We look for the strain along [0001] under uniaxial stress at which Li4NiHg2Sn (R3m) has a volume per atom of 16.779 Å³. A deviation of up to 0.020 Å³ is accepted. The calculations use PET-OMat-S in UPET. The available settings are limited to -0.8, 0, +0.8 and +1.6 %.

The search starts at 0 %. The result is 16.826 Å³. The last value was too high. It is known that stretching a crystal usually gives it more volume. We therefore try -0.8 %. With this setting the result is 16.742 Å³. The settings -0.8 % and 0 % are neighbours. The target of 16.779 Å³ lies between their results. Neither result is within the tolerance. The closer one comes from -0.8 %, with 16.742 Å³. A straight line between the two results reaches the target at about -0.45 %.